We want the share of Ga replaced by Al at which Ga4In2As3P3 (Cm) has a density of 4.30 g/cm³, give or take 0.05 g/cm³, and find it with PET-OMAD-S+D3(BJ) in UPET. The set of possible runs is fixed: 0, 12.5, 62.5, 75 and 100 %.

Starting at 100 %, the result is 4.02 g/cm³.

The first setting tried sits at the edge of the range, and the result was too low. Only settings on one side are left to try. 62.5 % comes next and yields 4.42 g/cm³.

From a straight line through the last two runs, the target should lie near 74 %. A run at 75 %, the nearest setting on offer, gives 4.29 g/cm³.

That is within the tolerance, and the search is complete.

The runs mentioned on this page are tabulated below in the sequence they were done.

```json
[
  {"share replaced (%)": 100, "density (g/cm³)": 4.02},
  {"share replaced (%)": 62.5, "density (g/cm³)": 4.42},
  {"share replaced (%)": 75, "density (g/cm³)": 4.29}
]
```